**Target elastic constant C11 of AlP (zinc blende): search over pressure**

At which pressure does the elastic constant C11 of AlP (zinc blende) reach 155.35 GPa, within 1.00 GPa? This is determined by calculations with PBEsol in Quantum ESPRESSO 7.5. No settings other than 0, 2, 4, 6 and 8 GPa were considered in the calculations.

The value obtained in the first run, at 0 GPa, is 128.35 GPa.

The extreme setting used first gave too low a value. Consequently, only the settings on one side were left to be tried, and the run with 2 GPa followed, yielding 135.68 GPa.

By a linear estimate from the last two runs, the target lies at about 7.4 GPa. The run is made at the nearest available setting, 8 GPa, and gives 156.01 GPa.

This value lies within the tolerance, so the search was concluded after three runs.